## Search over biaxial strain in the (010) plane for a target volume per atom of Ti2NbN3 (Immm)

I wanted to find the biaxial strain in the (010) plane at which the volume per atom of Ti2NbN3 (Immm) reaches 9.83 Å³, within 0.03 Å³, using PET-MAD-S 1.6 calculations in UPET 0.3.1. Only the settings -3, -2, -1 and 0 % are open to me for calculations.

I started at -1 % and obtained 9.77 Å³.

So far the result is too low. It is known that stretching a crystal usually gives it more volume. On that basis I continued with 0 %, which gave 9.93 Å³. This search stops without a setting that meets the tolerance. The target of 9.83 Å³ falls between the results of the adjacent settings -1 % and 0 %, and neither is close enough. The best available is -1 %, which gave 9.77 Å³. A linear estimate between them places the target at about -0.6 %.